The task was to find a crystal with a bulk modulus of 50.34 GPa, within 1.00 GPa, among 9 crystals of space group Cm that contain tin. Calculations used PET-MAD-S 1.6 in UPET 0.3.1, one crystal after another. The table shows the volume per atom of the candidates, as found in earlier calculations.

```
candidate,volume per atom (Å³)
Ba2Sn2N3F3,16.569
MgCdSn3Se5,25.405
Ge3Sn2,27.747
Si5GeSn2,23.792
ZrSnSe2S2,25.496
Si7Ge2Sn3C2,19.886
Ga2SnPbAs2P2,21.885
Sc2Sn2Te5,31.808
La3AgAu3Sn4,25.162
```

We relied on a trend seen in crystals of space group Cm that contain tin. Where the volume per atom was larger, the bulk modulus was mostly lower. The next candidate was picked on that basis. The first candidate was Si7Ge2Sn3C2. Its bulk modulus came out as 82.12 GPa. This was too high. We picked Ge3Sn2, with a larger volume per atom of 27.747 Å³. The result was 50.79 GPa. This crystal met the target of 50.34 GPa. The search ended.